At which pressure does the mean nearest-neighbour distance of ZnSiAs2 (I-42d) reach 2.374 Å, within 0.001 Å? PBEsol calculations in the unnamed plane-wave code answer this. The available settings are 0, 0.5, 1, 1.5 and 2 GPa, and no others.

We start at 0 GPa and obtain 2.384 Å.

The current result is too high. Because pressure usually brings the atoms closer together, the step goes to 1 GPa. It gives 2.374 Å. That meets the target 2.374 Å within the tolerance. Search complete after two runs.